This search targets a minimum direct gap of 1.60 eV, within 0.02 eV, for GaInO3 (P6_3/mmc). The variable is the biaxial strain in the (0001) plane, and rev-vdW-DF2 calculations in CP2K supply each value. Before these calculations, the crystal structures had been relaxed with PBEsol. Only the settings -2, -1, 0, +1 and +2 % enter the calculations, so the answer must come from among them.

Starting at 0 %, we find 1.73 eV.

We need a second point to find the direction, as the result is too high. At -1 %, the calculation yields 1.81 eV.

A straight line through the last two runs reaches the target at about +1.6 %. The nearest available setting is +2 %, and it gives 1.59 eV.

With this result inside the tolerance, the search concludes.